Share of P replaced by As as a handle on the lattice parameter a of AlP (zinc blende)

The question is at which share of P replaced by As the lattice parameter a of AlP (zinc blende) reaches 5.731 Å, within 0.010 Å. I answered it with LAK calculations in VASP 6.6.1. We can only run at 0, 25, 50, 75 and 100 %, which means the closest match among those is the best we can report.

The first setting tried is 75 %, which gives 5.672 Å. Too low. With only one point it isn't clear which way to move, so I tried 100 % next and got 5.732 Å. This one is inside the tolerance, which ends the search. Interpolated between the runs, the setting for exactly 5.731 Å is about 99.6 %.